Here we search among crystals. There are 10 crystals that contain tin to choose from. We want a band gap of 4.16 eV (within 0.10 eV). Each calculation uses the unnamed code with r2SCAN+D4 and covers one candidate.

Below is the known mean atomic mass of each candidate.

```json
[
  {"candidate": "Sn2S3", "structure": "Pnma", "mean atomic mass (u)": 67},
  {"candidate": "SnBr4", "structure": "P2_1/c", "mean atomic mass (u)": 88},
  {"candidate": "CsSnI3", "structure": "cubic perovskite", "mean atomic mass (u)": 126},
  {"candidate": "SnTe", "structure": "zinc blende", "mean atomic mass (u)": 123},
  {"candidate": "SnSe", "structure": "Fm-3m", "mean atomic mass (u)": 99},
  {"candidate": "SnO2", "structure": "P4_2/mnm", "mean atomic mass (u)": 50},
  {"candidate": "Cu2ZnSnS4", "structure": "Pmn2_1", "mean atomic mass (u)": 55},
  {"candidate": "SnSe", "structure": "Cmcm", "mean atomic mass (u)": 99},
  {"candidate": "BaSnO3", "structure": "cubic perovskite", "mean atomic mass (u)": 61},
  {"candidate": "SnF4", "structure": "I4/mmm", "mean atomic mass (u)": 39}
]
```

For crystals that contain tin, past results show a trend. When the mean atomic mass is higher, the band gap is mostly smaller. We let this guide the search.

1. Our first calculation is for SnSe (Fm-3m). It gives 0.37 eV.
2. Since the value is too low, a crystal with a lower mean atomic mass is chosen next. This is SnO2, with 50 u, and it gives 1.84 eV.
3. With the result below the target, the search moved to SnF4, whose mean atomic mass is lower at 39 u, and obtained 4.22 eV.

That is our crystal. In total we made three runs.